### Candidates among crystals of space group R3 that contain oxygen for a wanted lattice parameter a

The question was which of these 16 crystals of space group R3 that contain oxygen has a lattice parameter a of 5.256 Å, give or take 0.020 Å. I ran the candidates one by one with SevenNet-l3i5 in SevenNet 0.13.0. Each candidate's mean atomic mass was already available:

\begin{tabular}{lr}
\hline
candidate & mean atomic mass (u) \\
\hline
HfTiMn2O6 & 43 \\
AlGaO3 & 29 \\
AlGa2InO6 & 38 \\
TiGa3O6 & 35 \\
TiIn3O6 & 49 \\
KNaTaNbO6 & 43 \\
GdGa3O6 & 46 \\
TiAlBi2O6 & 59 \\
Li4TaNb2BiO12 & 40 \\
Lu3GaO6 & 69 \\
LaScTiAlO6 & 35 \\
Y3GaO6 & 43 \\
TiFe2BiO6 & 46 \\
Al3GaIn4O12 & 40 \\
Lu2GaInO6 & 63 \\
ScFeBi2O6 & 61 \\
\hline
\end{tabular}

Among crystals of space group R3 that contain oxygen, a higher mean atomic mass mostly goes with a larger lattice parameter a. That guides the choice here.

First up was ScFeBi2O6. The result was 5.701 Å. The value was too high, so the next candidate needed a lower mean atomic mass. AlGa2InO6 has 38 u. Its result was 5.117 Å. That is too low, so I picked a crystal with a higher mean atomic mass: GdGa3O6, at 46 u. It gave 5.275 Å. GdGa3O6 comes out at 5.275 Å, which meets the target. That took three runs.